We want the biaxial strain in the (110) plane at which the mean nearest-neighbour distance of Al4SbAs2P (I-4) reaches 2.461 Å, within 0.001 Å, and we find it with MACE-MPA-0 calculations in MACE. The settings we can actually compute are 0, +0.8, +1.6 and +2.4 %, and that is the full list.

At 0 %, our first calculation gives 2.448 Å.

Right now we are too low. Here the physics helps: stretching a crystal usually moves its atoms apart. That points us to +0.8 %, which gives 2.454 Å.

If we draw a straight line through the last two points, it reaches the target near +1.73 %. We run the closest available setting, +1.6 %, and get 2.461 Å.

That is within the tolerance, so we stop here after three runs.